Step by step: choosing the biaxial strain in the (001) plane for a wanted density in Mo5Si3 (I4/mcm)

Our goal was a density of 8.39 g/cm³, within 0.01 g/cm³, for Mo5Si3 (I4/mcm). The question was which biaxial strain in the (001) plane gave this, and we found out by calculation with AM05 in SIESTA. We could only run calculations at -0.5, 0, +0.5 and +1 %, so we limited the search to these settings.

We began with a run at 0 %, which gave 8.34 g/cm³. At this point the value was too low. We knew that stretching a crystal usually lowers its density, so we chose −0.5 % as the next setting, on the side that this pointed to. It gave 8.39 g/cm³. The value lay within the tolerance, and the search was complete after two runs.